**Matching a target mean nearest-neighbour distance within crystals of space group Cm that contain carbon**

Which of 16 crystals of space group Cm that contain carbon reaches a mean nearest-neighbour distance of 2.15 Å, within 0.02 Å? r2SCAN calculations in GPAW test one candidate at a time.

Each candidate's mean atomic mass is known beforehand and listed below.

```
candidate   mean atomic mass (u)
Si3GeSnC                      48
Si5GeSnC3                     37
SnGeSiC                       58
Si2GeC5                       24
TaNb4VC2N4                    57
Si5Ge2C5                      29
Si2SnC                        47
Si2GeC2                       31
Si3Ge7C2                      51
Si5PbC6                       35
Si3SnC2                       38
Si7GeC6                       24
Zr3W3C5                       80
Si4GeSnC6                     31
GeC7                          20
Si3C                          24
```

Earlier results for crystals of space group Cm that contain carbon show that a higher mean atomic mass mostly goes with a larger mean nearest-neighbour distance, which guides the choice.

First candidate: Si2GeC2, with a mean nearest-neighbour distance of 1.95 Å.

To go up, the next choice is Si3GeSnC, whose mean atomic mass of 48 u is higher. It gives 2.14 Å.

That matches the target of 2.15 Å, so this is the crystal sought, found after two runs.